The aim is to find the shear strain between [100] and [010] at which GaInSbAs (Pm) has a mean nearest-neighbour distance of 2.5712 Å, to within 0.0004 Å. Calculations use PET-OMAD-S in UPET. The setting can take the values 0, +1.5, +3 and +4.5 %, and runs at intermediate settings are not possible.

The first run, at 0 %, gives 2.5764 Å.

Run one was made at the edge of the available settings. Its value was too high, which leaves settings on one side only. Setting +1.5 % comes next and gives 2.5742 Å.

A straight line through the last two runs reaches the target at about +3.5 %. The nearest available setting is +3 %, which gives 2.5713 Å.

With this, the target is met and the search is complete.

Below, the runs described above are listed in the sequence in which they were made.

```json
[
  {"strain (%)": 0, "mean nearest-neighbour distance (Å)": 2.5764},
  {"strain (%)": 1.5, "mean nearest-neighbour distance (Å)": 2.5742},
  {"strain (%)": 3, "mean nearest-neighbour distance (Å)": 2.5713}
]
```